There are 8 crystals that contain sulfur to choose from. We look for one with an effective hole mass of 0.420 mₑ, within 0.030 mₑ. The effective hole mass is calculated with r2SCAN+D3(BJ) in VASP 6.6.1, one candidate at a time. Before these calculations, all structures were relaxed with r2SCAN.

We start from known values. The table shows the band gap of each candidate, taken from earlier calculations.

| candidate | structure | band gap (eV) |
|---|---|---|
| CdAg2HgAs2S6 | P1 | 1.65 |
| LuAgSeS | I4_1md | 1.23 |
| Zn3HgSe2S2 | Pmm2 | 1.13 |
| Cd3HgSe2S2 | Pmm2 | 0.72 |
| Cd4TeSe2S | Pmm2 | 0.83 |
| Zn2Cd2SeS3 | R3m | 0.97 |
| Si3SnSe7S | P1 | 2.27 |
| Cd5Te2SeS2 | R3m | 0.44 |

Among crystals that contain sulfur, a larger band gap mostly goes with a larger effective hole mass. This is known from earlier results. It guides the choice of candidates.

First comes Cd3HgSe2S2. The calculated effective hole mass is 0.238 mₑ.

This is too low. So we pick a crystal with a larger band gap: Zn2Cd2SeS3, with 0.97 eV. It gives 0.435 mₑ.

The tolerance is met. We have found the crystal we were looking for.